Using PBE in VASP, the pressure is varied until the lattice parameter b of Ni4Si3Ge (Pm) lies within 0.004 Å of 3.329 Å. Only the settings 0, 4, 8 and 16 GPa were available for the runs.

The search begins at 0 GPa, with a result of 3.369 Å.

The value so far is too high. Since pressure usually shortens the lattice parameters, the next setting is 4 GPa, which gives 3.346 Å.

A straight line through the last two runs reaches the target at about 7.0 GPa. The nearest available setting is 8 GPa, which gives 3.328 Å.

This is within the tolerance, and the search ends after three runs.